The task is to tune the strain along [11-20] under uniaxial stress for ZnS (wurtzite) until its volume per atom is 19.16 Å³, give or take 0.02 Å³. Each run is a PBEsol calculation in VASP. Runs are possible only at -3.6, -2.4, -1.2 and 0 %.

The search begins at 0 %, where the value is 19.25 Å³. The current result is too high. We know that stretching a crystal usually gives it more volume. So we move to -2.4 %. The result there is 19.05 Å³. The last two runs define a straight line. It meets the target at roughly -1.1 %. At -1.2 %, the nearest setting, we get 19.15 Å³. This meets the target. At -1.2 %, the value is 19.15 Å³. The search took three runs.